For Sr2ZrNbO6 (P4/mmm), we look for the pressure at which the mean nearest-neighbour distance comes to 2.164 Å, allowing a deviation of 0.003 Å. Each run uses PET-OMat-S in UPET. Calculations are available only at the following settings: 0, 4, 8 and 16 GPa.

We begin at 0 GPa and obtain 2.224 Å. The value so far is too high. Because pressure usually brings the atoms closer together, the next setting should lie on the side this indicates, so we try 4 GPa. It gives 2.207 Å.

Next, a straight line through the two latest points suggests about 14.1 GPa. The nearest available choice, 16 GPa, yields 2.165 Å. With this result inside the tolerance, the search ends after three runs.